To find the strain along [110] under uniaxial stress at which the transverse strain of Si4Ge5Sn (I-4m2) comes to -0.252 %, give or take 0.030 %, I did a series of LDA runs in CP2K. I have -1, -0.5, +0.5 and +1 % to choose from when setting up runs, and nothing in between.

I began with -0.5 % and got 0.136 %. The result so far is too high. Since a crystal that is stretched in one direction usually shrinks across it, I moved to +1 %, which gives -0.267 %. That is within the tolerance, so the search ends here.